This search aimed to find, among 17 crystals that contain sulfur, one whose formation energy came within 0.05 eV/atom of -1.50 eV/atom. Each candidate was calculated in turn with rSCAN using GPAW.

For all candidates, the mean atomic mass had already been established. It is listed below.

| candidate | mean atomic mass (u) |
|---|---|
| Li2S (antifluorite) | 15.3 |
| CuBS2 (I-42d) | 34.6 |
| NaLiS (half-Heusler) | 20.7 |
| Li2GeS3 (Cmc2_1) | 30.4 |
| LiGaS2 (I-42d) | 35.2 |
| Al2CS (P3m1) | 24.5 |
| Ga2CS (P3m1) | 45.9 |
| SrAg2S2 (P-3m1) | 73.5 |
| LiAlS2 (I-42d) | 24.5 |
| Mn2SeS (P3m1) | 55.2 |
| ZnBeS2 (P3m1) | 34.6 |
| CuBSeS (I2_12_12_1) | 46.3 |
| TlCuS2 (P-4m2) | 83.0 |
| Ga2SeS (Pmn2_1) | 62.6 |
| Ga4TeSeS2 (Pm) | 68.7 |
| Cu3SbS4 (I-43m) | 55.1 |
| GeSnS2 (P4/mmm) | 63.9 |

Earlier results for crystals that contain sulfur showed that those with a higher mean atomic mass mostly had a higher formation energy, and this guided the choice of candidates.

1. The first candidate was Ga2CS, whose formation energy came out as -0.15 eV/atom.
2. To bring the value down, the search moved to a lower mean atomic mass: NaLiS, with 20.7 u, gave -1.32 eV/atom.
3. The last two results, joined by a straight line, pointed to a mean atomic mass of about 16.8 u. The nearest remaining candidate, Li2S with 15.3 u, gave -1.51 eV/atom.

The search therefore ended with this crystal, which came within the tolerance of the target.